### Finding the biaxial strain in the (110) plane that gives Ba2ZrSnO6 (P4/mmm) the wanted minimum direct gap

The task is to find the biaxial strain in the (110) plane that brings the minimum direct gap of Ba2ZrSnO6 (P4/mmm) to 3.92 eV, within 0.04 eV, using r2SCAN+rVV10 in VASP. These calculations start from structures relaxed earlier with another method, namely PBEsol. Our options for the calculation are -2.4, -1.2, 0, +1.2 and +2.4 %. Any answer has to be one of these.

We start at 0 % and get 4.29 eV. The result is too high. To find out which way to go, we need a second point, taken at -1.2 %, and it comes out at 4.51 eV.

A straight line through the last two runs hits the target at about +2.0 %. The nearest available setting is +2.4 %, and there we get 3.91 eV. Here the result is inside the tolerance, and the search is done after three runs.